**Which pressure gives GeO2 (rutile) the elastic constant C13 we want?**

The task is to find the pressure at which GeO2 (rutile) has an elastic constant C13 of 185 GPa, within 2 GPa, using PBEsol calculations in Quantum ESPRESSO. Runs are possible at 0, 1.5, 3 and 6 GPa, and at no other settings.

The first run, at 0 GPa, gives 168 GPa. A shortfall at the very edge of the range tells us where not to look. The search therefore continues on the one remaining side with 3 GPa, which returns 178 GPa. The last two points, joined by a straight line, suggest about 5.1 GPa. Taking the nearest setting, 6 GPa, the result is 189 GPa. The search ends without a match. The settings 3 GPa and 6 GPa are neighbours, and the target of 185 GPa lies between their results, yet neither comes within the tolerance. The closer of the two is 6 GPa, with 189 GPa, and a straight line between the two results reaches the target at about 4.9 GPa.

Laid out in order, the runs described above look like this.

\begin{tabular}{lr}
\hline
pressure (GPa) & C13 (GPa) \\
\hline
0 & 168 \\
3 & 178 \\
6 & 189 \\
\hline
\end{tabular}